Here we search for an effective hole mass of 0.513 mₑ, within 0.050 mₑ, among 11 crystals of three elements. Candidates are calculated one at a time with PBE in GPAW 26.7.0. The crystal structures had been relaxed with PBEsol before these calculations. The table below lists the minimum direct gap for each candidate, taken from earlier calculations.

```
candidate         minimum direct gap (eV)
Al4AsP3 (Amm2)                       1.43
ScAlO3 (R3)                          4.58
KBeSb (P6_3/mmc)                     1.31
LiAgCl2 (R-3m)                       3.04
Pb3SeS2 (P31m)                       1.17
Al2Ga3P5 (Imm2)                      1.73
Hf3SnO8 (Amm2)                       3.16
Si4SnC5 (P3m1)                       2.21
SiSn3C4 (P-43m)                      1.77
Cu4I3Cl (Cm)                         0.67
ScAl3O6 (Cm)                         4.44
```

Among crystals of three elements, earlier results show the effective hole mass mostly rising with the minimum direct gap: a larger minimum direct gap usually means a larger effective hole mass. This guides the search.

First we calculate ScAl3O6 and obtain 3.947 mₑ. Since we are above the target, we move to a smaller minimum direct gap and try Cu4I3Cl, with a minimum direct gap of 0.67 eV. This gives 0.498 mₑ. This is within the tolerance, so this crystal is the one we were looking for.